**Screening crystals that contain gallium for a target band gap**

One candidate at a time, r2SCAN0 calculations in VASP give the band gap of 12 crystals that contain gallium, until one reaches 4.9 eV within 0.1 eV. The crystal structures were relaxed beforehand with PBEsol. The mean atomic mass of each candidate is already known:

```
candidate      structure  mean atomic mass (u)
GaInSbAs              P2                  95.3
GaAlAs2            P-4m2                  61.6
YScGaN3             Imm2                  40.9
GaAlAs2           Pmn2_1                  61.6
LiGaO2            Pna2_1                  27.2
Sc6Al4GaInN12        P-1                  30.4
Ga2AgAuS4         P222_1                  71.6
ScGaO3               R32                  32.5
Ga6AsP5               Cm                  54.0
Y2ScGaN4            P2/m                  43.6
Sc2GaInO6          P-3m1                  37.0
GaAgO2          P6_3/mmc                  52.4
```

In crystals that contain gallium, earlier results link a higher mean atomic mass mostly to a smaller band gap. This trend guides which candidate comes next. The search begins with Y2ScGaN4, at 2.6 eV. Since the value falls short of the target, LiGaO2 follows, with a lower mean atomic mass (27.2 u) and a result of 6.1 eV. The last two results, joined by a straight line, point to a mean atomic mass of about 32.8 u. The nearest candidate left is ScGaO3 (32.5 u), which gives 6.9 eV. The result for ScGaO3 runs against the rule of thumb and away from the target, showing that more than the mean atomic mass counts. The search goes on. To lower the result, YScGaN3 is chosen for its higher mean atomic mass of 40.9 u. It gives 3.1 eV. A straight line through the last two points meets the target at a mean atomic mass of about 36.9 u, so Sc2GaInO6 (37.0 u) is next. It gives 4.9 eV. This is within tolerance of the target, 4.9 eV, so this crystal is the one sought. The search took five runs.